Identifying a crystal with a given estimated Vickers hardness among crystals that contain arsenic

We search 12 crystals that contain arsenic for one with an estimated Vickers hardness of 4.02 GPa within 0.07 GPa, calculating estimated Vickers hardness with SevenNet-0 in SevenNet 0.13.0 for one candidate at a time. Earlier calculations give the mean nearest-neighbour distance of each candidate:

```
candidate          mean nearest-neighbour distance (Å)
In3As2P (C222_1)                                2.6129
Al3In3SbAs4P (Cm)                               2.5037
Al4BSbAs4 (Imm2)                                2.3374
Al3BSbAs3 (Ima2)                                2.2932
Ga5As4P (Imm2)                                  2.4468
GaAs (wurtzite)                                 2.4908
Al2In3As5 (Imm2)                                2.5467
GaIn2BAs4 (Pm)                                  2.3356
Ga6Sb2AsP3 (Pm)                                 2.4332
Ga6SbAsP4 (Cm)                                  2.4026
GaBAs2 (I-42d)                                  2.2049
AlGaSbAs (R3m)                                  2.5294
```

Previous results for crystals that contain arsenic establish a tendency for the estimated Vickers hardness to be lower where the mean nearest-neighbour distance is larger. The search makes use of this. For GaBAs2, the first candidate, the calculated estimated Vickers hardness is 4.80 GPa. Since the result is too high, the next candidate has a larger mean nearest-neighbour distance. Al4BSbAs4, with 2.3374 Å, gives 4.60 GPa. This is above the target, so the next candidate has a larger mean nearest-neighbour distance: Ga5As4P, with a mean nearest-neighbour distance of 2.4468 Å. It gives 4.24 GPa. A straight line through the last two results places the target at a mean nearest-neighbour distance of about 2.5137 Å. The closest remaining candidate is Al3In3SbAs4P (2.5037 Å), which gives 3.36 GPa. The value falls short of the target. GaAs, whose mean nearest-neighbour distance is smaller at 2.4908 Å, is calculated next. It gives 4.06 GPa. As this result lies within tolerance of the target value, this crystal is the one sought.